Target: a band gap of 3.31 eV, within 0.10 eV, among 10 crystals of space group P1. Each candidate is calculated in turn with PBE in Quantum ESPRESSO. Known volume per atom of the candidates, from previous calculations:

```
candidate     volume per atom (Å³)
Cd5Hg3Te6SeS                 34.37
TiGe3As4O2                   22.97
TiSi2GeN4O2                  13.56
MgZn3Si4N8                   10.63
MgSiGeSnN4                   12.95
Mg3ZnSi4N8                   10.78
Rb                           91.07
KIO3                         18.69
LaYTa2O8                     12.56
KLi2AuO2                     16.00
```

Previous results for crystals of space group P1 indicate that a larger volume per atom mostly comes with a smaller band gap. Candidates were chosen with this in mind. The first candidate is KLi2AuO2, with a band gap of 2.29 eV. The value lies below the target. A smaller volume per atom is therefore sought, and MgZn3Si4N8, at 10.63 Å³, gives 3.28 eV. The crystal sought has been found.